In-plane stress of BaMoO3 (cubic perovskite) as a function of biaxial strain in the (110) plane

At which biaxial strain in the (110) plane does the in-plane stress of BaMoO3 (cubic perovskite) reach -3.3 GPa, within 0.7 GPa? We answer this with rev-vdW-DF2 calculations in VASP. Settings available for runs: -2, -1, +1 and +2 %. Intermediate values are not covered.

At -2 %, the calculation gives -7.1 GPa. More stretching needs more tensile stress. With the value so far too low, the search continues at -1 %, which yields -3.4 GPa. This matches the target of -3.3 GPa within tolerance. The search stops after two runs.